# Locating the thickness of a hydrogen-capped film with (110) faces that sets the electron affinity of SiC (zinc blende)

The question was at which thickness of a hydrogen-capped film with (110) faces the electron affinity of SiC (zinc blende) comes to 3.16 eV, within 0.04 eV. We answered it with PBEsol calculations in SIESTA 5.4.2. The calculations are limited to 6.2, 9.2, 12.3 and 15.4 Å.

At 6.2 Å, the first calculation gave 2.76 eV. The search began at an extreme setting. That run gave a value below the target. All remaining candidates therefore lie on one side. The next run, at 12.3 Å, gives 3.37 eV. The target falls between the values at 6.2 Å and 12.3 Å. A run at the intermediate setting 9.2 Å gave 3.16 eV. This lies within the tolerance of the target value. No further runs are needed.